This search covers 11 crystals of the Cu3Au type. It seeks a density of 18.9 g/cm³ (tolerance 0.5 g/cm³) and calculates it with PBEsol+D3 in GPAW for one candidate at a time. The mean atomic mass of each candidate is already known:

| candidate | mean atomic mass (u) |
|---|---|
| Rh3Ir | 125 |
| NiPt3 | 161 |
| Ti3Sn | 66 |
| Ag3Au | 130 |
| Ni3Pt | 93 |
| AlCu3 | 54 |
| In3Sb | 117 |
| TiAl3 | 32 |
| TiRh3 | 89 |
| TiPt3 | 158 |
| Pt3Sn | 176 |

Among crystals of the Cu3Au type, a higher mean atomic mass has mostly gone with a higher density in earlier results, and the choice follows this.

For Ni3Pt, the first candidate, the result is 13.4 g/cm³. Below the target. A higher mean atomic mass is tried with Ag3Au (130 u), which gives 13.3 g/cm³. Ag3Au goes the wrong way despite its mean atomic mass. Other factors count too, and the search continues. To bring the value up, Pt3Sn follows, whose mean atomic mass of 176 u is higher. Result: 18.7 g/cm³. That matches the target of 18.9 g/cm³, so this is the crystal sought. The search ends after three runs.